## Matching the mean nearest-neighbour distance of YSc4N5 (I4/m) to a target by changing the thickness of a film with (100) faces

We search for the thickness of a film with (100) faces that brings the mean nearest-neighbour distance of YSc4N5 (I4/m) to 2.1586 Å ± 0.0030 Å. All runs use PET-MAD-S 1.6+D3(BJ) in UPET. The choice of setting is limited to 3.6, 7.2, 10.8 and 14.4 Å.

We start at 7.2 Å. The result is 2.1002 Å. The result falls short of the target. With one point the direction is unknown, so we try 3.6 Å, which gives 2.0956 Å. We reverse direction and run at 14.4 Å. The result is 2.1582 Å. At 14.4 Å, the result of 2.1582 Å lies within tolerance of the target. The search ends here.